The question is which of 10 scandium vacancies has a defect formation energy within 0.3 eV of 2.7 eV. Calculations with r2SCAN in VASP 6.6.1 are made for one candidate after another. The candidates are listed below together with their outward shift of the neighbours. Each value is taken from earlier calculations.

```
candidate  crystal structure                                      defect  mean outward shift of neighbours (Å)
ScAg               CsCl type                Sc vacancy, cell of 31 atoms                                 0.093
Sc2BC2                I4/mmm                Sc vacancy, cell of 24 atoms                                 0.146
ScAuSi                 P-6m2  Sc vacancy (site 2 of 2), cell of 23 atoms                                −0.051
Y2Sc3InN6               C2/m  Sc vacancy (site 1 of 2), cell of 23 atoms                                 0.160
Sc2GeTe4               I-4m2  Sc vacancy (site 1 of 2), cell of 34 atoms                                 0.062
YScInN3                 Imm2                Sc vacancy, cell of 29 atoms                                 0.225
Sc3InN4                Pm-3m                Sc vacancy, cell of 31 atoms                                 0.137
ScCd3               P6_3/mmc                Sc vacancy, cell of 23 atoms                                −0.069
YSc2N3                  C2/m  Sc vacancy (site 1 of 2), cell of 23 atoms                                 0.146
ScNiSb          half-Heusler                Sc vacancy, cell of 23 atoms                                 0.018
```

For scandium vacancies, earlier results link outward shift of the neighbours and defect formation energy. Those with a larger outward shift of the neighbours mostly have a higher defect formation energy. This relation guides the choice.

The search starts with the Sc vacancy in Sc3InN4, which gives 9.6 eV. Since the result is too high, the Sc vacancy in ScCd3 is chosen next for its smaller outward shift of the neighbours of −0.069 Å. It yields 0.5 eV. A straight line through the last two points indicates an outward shift of the neighbours of about −0.019 Å, and the Sc vacancy in ScAuSi, whose outward shift of the neighbours of −0.051 Å is the nearest among the rest, returns 2.8 eV. The target is reached with the Sc vacancy in ScAuSi, which gives 2.8 eV, after three runs.